In this example we have 10 crystals of two elements and want to find one whose electronic permittivity is 6.5, within 0.1. The electronic permittivity is calculated for one candidate at a time, using PBE+D3(BJ)-ATM in the unnamed code. For each candidate we also know the band gap from previous calculations. These values are collected in the following table.

```
candidate          band gap (eV)
GaN (zinc blende)          1.653
TiO2 (P4_2/mnm)            1.866
La2O3 (P-3m1)              3.850
AlN (wurtzite)             4.190
GaN (P6_3/mmc)             1.339
BN (wurtzite)              5.202
GaN (wurtzite)             1.829
SiO2 (P3_121)              5.820
Y2O3 (P-3m1)               4.205
GeO2 (rutile)              1.384
```

Earlier work on crystals of two elements shows a trend that helps here, since a larger band gap tends to come with a lower electronic permittivity. Following this trend, we can pick the next candidate more sensibly.

1. For GaN (wurtzite), the first candidate, the result is 5.9.
2. To bring the value up toward the target, we pick a crystal with a smaller band gap, namely GaN (P6_3/mmc) with 1.339 eV. It yields 6.5.

Since this result falls within the tolerance, we have found the crystal that matches 6.5, after two runs.